At which share of Pb replaced by Hf does the mean nearest-neighbour distance of PbO2 (rutile) reach 2.136 Å, within 0.010 Å? We answer this with PBEsol calculations in the unnamed plane-wave code. We can only run the calculations at 0, 25, 50, 75 and 100 %.

At 0 %, the first result is 2.175 Å. The value from the first run, made at the extreme setting, is too high. With only one direction left, we take 50 % next. The result is 2.095 Å. From the last two runs, a linear estimate points to 24 %. Rounding to the nearest available setting, we run at 25 % and obtain 2.115 Å. The target of 2.136 Å lies between the results for 0 % and 25 %, which are neighbouring settings, but neither result is within the tolerance. The closest is 25 %, with 2.115 Å. A straight line between the two results reaches the target at about 16 %.